The task is to find the share of Se replaced by S that brings the band gap of W3TeSe5 (single layer) to 2.68 eV, within 0.01 eV. Each run is a PBE0@PBE calculation in GPAW 26.7.0. These calculations use structures that were relaxed with r2SCAN. Runs are available only at 0, 40, 60, 80 and 100 %.

The first run, at 0 %, gives 2.59 eV. The first run used an extreme setting. Its value is too low. Only settings on one side remain. The next run uses 60 %. It gives 2.76 eV. Fitting a straight line to the last two runs gives about 32 %. So the next run is at 40 %. It gives 2.68 eV. The target was 2.68 eV. This result lies within the tolerance, so we stop after three runs.